Our question is simple to state: what strain along [0001] under uniaxial stress brings the mean nearest-neighbour distance of ZnO (wurtzite) to 1.9730 Å, to within 0.0004 Å? Calculations with PET-OMAD-S in UPET will tell us. Runs are available at -1.5, 0, +1.5 and +3 % and at no other settings.

Starting at 0 %, the calculation returns 1.9703 Å. The result is too low, and stretching a crystal usually moves its atoms apart. Following that, we choose +3 % for the next run and obtain 1.9766 Å. A straight line through the last two runs reaches the target at about +1.3 %. The nearest available setting is +1.5 %, which gives 1.9733 Å. This is within the tolerance of the target, so the search ends here after three runs.

For reference, here are all the runs from this section, in the order they were carried out.

| strain (%) | mean nearest-neighbour distance (Å) |
|---|---|
| 0 | 1.9703 |
| 3 | 1.9766 |
| 1.5 | 1.9733 |